Which of 11 crystals of space group R-3m has a density of 7.6 g/cm³, within 0.2 g/cm³? The density is calculated for one candidate at a time with PBE in VASP 6.6.1.

The table lists the known mean atomic mass of every candidate.

| candidate | mean atomic mass (u) |
|---|---|
| TaMoB2 | 74.6 |
| ZnPb3Te4 | 149.7 |
| InP3 | 51.9 |
| ZrNb3C4 | 52.2 |
| Zn6AgAu | 87.1 |
| Cr3Co2O5 | 35.4 |
| Zr4HfP3C2 | 66.0 |
| LuTlO2 | 102.8 |
| MnMo3 | 85.7 |
| Zn2PBr | 60.4 |
| NbGeO4 | 38.3 |

Earlier results for crystals of space group R-3m show that those with a higher mean atomic mass mostly have a higher density, which guides the choice of candidates.

The first calculation, of InP3, yields 4.2 g/cm³.

Since the value is too low, LuTlO2 follows, with its higher mean atomic mass of 102.8 u. The result is 10.2 g/cm³.

A straight line through the last two results puts the target at a mean atomic mass of about 80.7 u. Of those left, MnMo3 comes nearest (85.7 u) and gives 9.6 g/cm³.

The value is too high. ZrNb3C4 is calculated next, because its mean atomic mass of 52.2 u is lower. The result is 7.4 g/cm³.

This crystal is therefore the one sought, and the search ends.